Using SevenNet-l3i5 in SevenNet 0.13.0, I calculate the mean nearest-neighbour distance of one candidate at a time until one of 12 crystals that contain barium reaches 2.267 Å, within 0.020 Å. The table below gives the mean atomic mass of each candidate, which is known in advance.

| candidate | mean atomic mass (u) |
|---|---|
| Ba4As2O (I4/mmm) | 102 |
| BaAgF3 (cubic perovskite) | 60 |
| BaSc2NbO6 (R32) | 42 |
| Ba2NbRuO6 (Fm-3m) | 56 |
| Ba2ZrTiO6 (Fm-3m) | 51 |
| Ba3Ti2SnO9 (P4/mmm) | 51 |
| Ba2TiSnS6 (P4mm) | 63 |
| Ba2ZrRuO6 (Fm-3m) | 56 |
| Ba3SrMn4O12 (P-3m1) | 46 |
| Ba3SrSn4O12 (Im-3m) | 58 |
| BaSrZrNbO6 (F-43m) | 51 |
| Ba6SiGeO10 (I-42m) | 60 |

Earlier results for crystals that contain barium show that those with a higher mean atomic mass mostly have a larger mean nearest-neighbour distance. I use this to guide my choice.

The first candidate is Ba3Ti2SnO9. Its mean nearest-neighbour distance comes out as 2.187 Å. The result lies below the target. Next I take Ba2NbRuO6, with a higher mean atomic mass of 56 u, and obtain 2.213 Å. A straight line through the last two results puts the target at a mean atomic mass of about 66 u. Of the crystals left, Ba2TiSnS6 comes nearest, with 63 u, and it gives 2.543 Å. Too high, so the next candidate should have a lower mean atomic mass. I pick Ba3SrSn4O12, with 58 u, which gives 2.256 Å. This candidate is the one I wanted, found after four runs.